**Strain along [001] under uniaxial stress needed for a target band gap in BN (zinc blende)**

The strain along [001] under uniaxial stress giving BN (zinc blende) a band gap of 4.07 eV (within 0.02 eV) is sought. Each run uses PBE in VASP. Runs are available only at 0, +1.2, +2.4 and +3.6 %.

The first calculation, at 0 %, gives 4.45 eV. Result of the first run is above the target. That run already sat at the limit of the range, so the search can only move one way. +1.2 % gives 4.32 eV.

From a linear fit to the last two runs, target near +3.5 %. Closest setting +3.6 % gives 4.06 eV. This is within the tolerance around the target of 4.07 eV, so the search ends here after three runs.